Finding the strain along [100] under uniaxial stress that gives Mn2PBr (Cm) a chosen volume per atom

The task is to find the strain along [100] under uniaxial stress at which Mn2PBr (Cm) has a volume per atom of 19.677 Å³, to within 0.020 Å³. The calculations use PBE in the unnamed plane-wave code. Only the following settings are available for runs: -2, -1, 0, +1 and +2 %.

A first calculation at 0 % yields 19.882 Å³.

Here stretching a crystal usually gives it more volume. With the value so far too high, that places the next run at -1 %, and the result there is 19.784 Å³.

If the value changes linearly, the target lies at about -2.1 %. So we take -2 %, the nearest setting, and find 19.678 Å³.

We have reached the target of 19.677 Å³ within the tolerance, which ends the search.